The question is at which pressure the change in volume per atom of TaSiC2 (P6_3mc) reaches −3.8 %, to within 0.2 %. Calculations with the unnamed code at the r2SCAN level are used to answer it. Calculations are, however, available only at 3, 6, 9 and 12 GPa, so the answer must be drawn from these settings alone.

The calculation at 12 GPa returns −5.0 %. At the extreme setting tried first, the value came out too low. This leaves only the settings on one side of it, and of these 6 GPa is the next to be tried, yielding −2.7 %. On a linear estimate, the target should be met at approximately 8.9 GPa. The closest setting on offer is 9 GPa, and there the result is −3.9 %. With the target met to within the tolerance, nothing further is required.